A search of crystals that contain phosphorus for a given Debye temperature

The task is to find, among 11 crystals that contain phosphorus, one with a Debye temperature of 297 K, within 6 K. Candidates are calculated one by one with PET-OMAD-S in UPET. Earlier calculations give the volume per atom for each candidate. The values are listed below.

```
candidate             volume per atom (Å³)
GaInSbP (P3m1)                       26.85
In5As2PN2 (R3m)                      22.14
AlGa3SbP3 (R3m)                      22.05
In2CdSnAs3P (Cc)                     27.39
Ga6As5P (P3m1)                       22.26
AlTlPN (Pmc2_1)                      18.02
MgGeAsP (I2_12_12_1)                 23.21
Mg3Sb2As2P2 (Cmm2)                   26.29
Al5AsP4 (Cm)                         20.93
Ga3In3SbAs2P3 (Cm)                   24.92
CaPd2P2 (Fmmm)                       16.28
```

Among crystals that contain phosphorus, those with a larger volume per atom mostly have a lower Debye temperature. We use this trend to choose the next candidate.

For the first candidate, Ga6As5P, the Debye temperature is 321 K. This is too high. The next candidate should have a larger volume per atom. MgGeAsP, at 23.21 Å³, gives 317 K. Since the result is too high, the next choice is Mg3Sb2As2P2, with a larger volume per atom of 26.29 Å³. The calculation gives 180 K. Drawing a straight line through the last two points gives a volume per atom near 23.66 Å³. Ga3In3SbAs2P3, at 24.92 Å³, is the nearest remaining choice. It yields 268 K. The range from 23.21 Å³ to 24.92 Å³ is where the wanted volume per atom should lie. That range follows from the results so far and the rule that guided the search. It contains no untried candidate. The closest result was 317 K, for MgGeAsP. The search ends here without a match.